Which biaxial strain in the (0001) plane gives InAs (wurtzite) the wanted maximum zone-centre phonon frequency without LO shift

For InAs (wurtzite), we look for the biaxial strain in the (0001) plane at which the maximum zone-centre phonon frequency without LO shift equals 195 cm⁻¹ to within 1 cm⁻¹. Each run uses SevenNet-0 in SevenNet. The setting can take the values -2, -1, 0, +1 and +2 %, and runs at intermediate settings are not possible.

The first run, at 0 %, gives 189 cm⁻¹. The result falls short of the target. To find the direction, we run at -1 % and obtain 192 cm⁻¹. A linear estimate from the last two runs puts the target near -2.0 %. We run at -2 %, the closest available setting, and obtain 195 cm⁻¹. With this, the target is met and the search is complete.